### Setting the pressure for a target lattice parameter a in LiScF4 (R-3m)

The task is to find the pressure at which LiScF4 (R-3m) has a lattice parameter a of 3.668 Å, within 0.003 Å. Calculations with PET-MAD-S 1.6, run in UPET, provide the answer. The available runs cover 0, 1.5, 3 and 6 GPa and nothing in between.

Starting from 0 GPa, the calculation gives 3.682 Å.

It is known that pressure usually shortens the lattice parameters. With the current value too high, the search moves to 3 GPa and obtains 3.656 Å.

The last two results, joined by a straight line, suggest about 1.6 GPa. At 1.5 GPa, the nearest setting on offer, the value is 3.669 Å.

The value meets the target of 3.668 Å within the tolerance. The search is complete after three runs.